We want the share of Si replaced by Sn at which Si2GeN4 (Pm) has an effective electron mass of 0.21 mₑ, give or take 0.01 mₑ, and find it with PBEsol in VASP. The runs are restricted to 25, 50, 75 and 100 %. No other settings can be used.

The search begins with a run at 50 %, giving 0.28 mₑ.

This is above the target. With only one point, the direction is not yet clear, so we try 75 % next, which gives 0.21 mₑ.

That is within the tolerance, and the search is complete.